Looking through crystals that contain cadmium for a set bulk modulus

The task is to find, among 13 crystals that contain cadmium, one with a bulk modulus of 39 GPa, give or take 1 GPa. Each candidate is calculated in turn with r2SCAN in the unnamed plane-wave code. Earlier calculations already give the mean nearest-neighbour distance of each candidate. The table below lists them.

| candidate | structure | mean nearest-neighbour distance (Å) |
|---|---|---|
| MgCd5SeS5 | P31m | 2.5164 |
| BeCd3Se2S2 | Cmm2 | 2.3367 |
| MgCdSe2 | P-3m1 | 2.7898 |
| MgCd5Se3S3 | P3m1 | 2.5609 |
| YCd4PO4 | P4/mmm | 2.3207 |
| Cd2TeSe | R3m | 2.7029 |
| Zn2Cd3Hg3Se8 | Cmm2 | 2.5427 |
| BeCdHgSe3 | P3m1 | 2.4382 |
| MgCdTe2 | P-4m2 | 2.8089 |
| K2ZnCdBi2 | P-6m2 | 3.1301 |
| CdAg2SnTe3S | Cc | 2.6216 |
| ZnCd2HgTe4 | Cm | 2.7453 |
| TaGaCd2Bi4 | Pmm2 | 2.7726 |

Earlier results for crystals that contain cadmium show a pattern. Those with a larger mean nearest-neighbour distance mostly have a lower bulk modulus. That helps steer the search.

1. The first candidate is BeCdHgSe3. Its bulk modulus comes out at 55 GPa.
2. This is above the target. A candidate with a larger mean nearest-neighbour distance should help, and MgCd5Se3S3 has one, at 2.5609 Å. Its result is 55 GPa.
3. That is too high, so the next candidate should have a larger mean nearest-neighbour distance. The choice is ZnCd2HgTe4, whose mean nearest-neighbour distance is 2.7453 Å. It gives 42 GPa.
4. By a linear estimate, the target sits at a mean nearest-neighbour distance of about 2.7879 Å. The best match left is MgCdSe2, whose mean nearest-neighbour distance is 2.7898 Å. The calculation gives 67 GPa.
5. With MgCdSe2, the value went the wrong way. The mean nearest-neighbour distance clearly does not tell the whole story. We continue. Because the last result is too high, the search moves to a crystal with a larger mean nearest-neighbour distance, namely K2ZnCdBi2 (3.1301 Å). The result is 21 GPa.
6. That is too low, so the next candidate should have a smaller mean nearest-neighbour distance. The choice is MgCdTe2, whose mean nearest-neighbour distance is 2.8089 Å. It gives 39 GPa.

It lies within the tolerance, so this is the crystal that was sought. The search took six runs.